**Finding the biaxial strain in the (001) plane at which SiGeSn2 (P-4m2) reaches a target volume per atom**

For SiGeSn2 (P-4m2), the biaxial strain in the (001) plane is sought at which the volume per atom comes to 28.679 Å³, with a tolerance of 0.030 Å³. Each run is a PET-OMat-S calculation in UPET 0.3.1. Calculations are available only at -1.5, -1, -0.5 and 0 %.

At 0 %, the starting point, the value is 29.009 Å³. It is known that stretching a crystal usually gives it more volume. Given a result that is too high, the search continued with -1 %, which gave 28.676 Å³. This meets the target 28.679 Å³ within the tolerance, and no further run is needed.